At what pressure does Zr2TiVSi4 (Pmmm) reach a lattice parameter b of 4.46 Å, within 0.01 Å? I worked it out with PBE calculations in GPAW. For this I'm restricted to runs at 0, 2.5, 5 and 7.5 GPa.

At 0 GPa the first calculation gives 4.55 Å. The current value is too high. I went to 5 GPa because pressure usually shortens the lattice parameters, and that run returned 4.46 Å. This is close enough to 4.46 Å, so no further runs were needed.